The aim is to find the biaxial strain in the (11-20) plane at which Sc2FeBiO6 (R3) has a band gap of 0.84 eV, to within 0.01 eV. Each trial setting is calculated with PBEsol using GPAW 26.7.0. Runs are available at 0, +1.5, +3 and +4.5 % and at no other settings.

We begin at +1.5 % and obtain 0.87 eV.

The value lies above the target. One point does not show the direction of change, so we try +4.5 % next and get 0.78 eV.

From the last two results, a linear estimate places the target at roughly +2.5 %. The run at +3 %, the nearest available setting, yields 0.84 eV.

This is within the tolerance, so the search is complete.